One at a time, 11 crystals of three elements are calculated with LDA in Quantum ESPRESSO until one gives an effective electron mass of 0.8 mₑ within 0.1 mₑ. Crystal structures were relaxed beforehand with r2SCAN.

Previously calculated values of the minimum direct gap for all candidates are collected in the table that follows.

```
candidate  structure  minimum direct gap (eV)
Na2GeS3       Cmc2_1                     2.32
BaCu2S2       I4/mmm                     0.41
Ba4ClF7           Pm                     5.64
HfSiO4         P-3m1                     3.79
Ca2OF2          Cmmm                     3.15
ScInO3          P3m1                     2.14
ScIn3N4         P3m1                     0.55
MgZn3O4       Pmc2_1                     1.26
NaNO2           Imm2                     2.48
Zn5SeS4        I-4m2                     1.62
Hf3SiO8         Immm                     2.69
```

Within crystals of three elements, previous results link a larger minimum direct gap mostly to a larger effective electron mass. The next candidate is chosen with this in mind.

For ScInO3, the first candidate, the calculated effective electron mass is 0.3 mₑ. A larger minimum direct gap is needed, and Ca2OF2 (3.15 eV) is calculated next, returning 0.6 mₑ. From a straight line through the two latest points, the target lies near a minimum direct gap of 3.82 eV. We calculate HfSiO4, at 3.79 eV, and obtain 0.8 mₑ. The result matches the target of 0.8 mₑ, so this crystal is the one sought.